I sought the strain along [001] under uniaxial stress at which the density of GaCuBTe4 (I-4) reaches 5.885 g/cm³ within 0.006 g/cm³, using PBE calculations in VASP. Calculations can be carried out only at the following settings: -3, -2, -1 and 0 %.

The first run, at 0 %, gave 5.842 g/cm³.

Given that stretching a crystal usually lowers its density, and that the value so far was too low, the appropriate next setting was -2 %. At this setting I found 5.902 g/cm³.

A straight line through the last two runs reaches the target at about -1.4 %. The nearest available setting is -1 %, which gave 5.873 g/cm³.

No available setting reached the target. The neighbouring settings -2 % and -1 % gave results on either side of 5.885 g/cm³, but neither fell within the tolerance. The closer of the two was -1 %, with 5.873 g/cm³, and a linear interpolation between them places the target at about -1.4 %.